### The share of In replaced by Al that gives In6TeSe3S2 (single layer) a chosen film height

This entry finds the share of In replaced by Al at which the film height of In6TeSe3S2 (single layer) reaches 5.089 Å, within 0.020 Å. Calculations with r2SCAN+D4 in the unnamed code supply each value. Runs are possible at 0, 16.7, 66.7, 83.3 and 100 % only.

At 83.3 %, the first calculation gives 5.131 Å.

Too high so far. Since one run cannot show the direction, the search tries 66.7 % next, which gives 5.203 Å.

A straight line through the two latest results meets the target near 93 %. The closest available setting is 100 %, which gives 5.014 Å.

Between the neighbouring settings 83.3 % and 100 % the result passes 5.089 Å, yet neither setting reaches the tolerance. The search reports 83.3 % as the closest, with 5.131 Å, and estimates from a straight line that the target lies at about 89 %.

For reference, the table lists each run in the order in which it was performed.

```
share replaced (%)  height (Å)
83.3                     5.131
66.7                     5.203
100                      5.014
```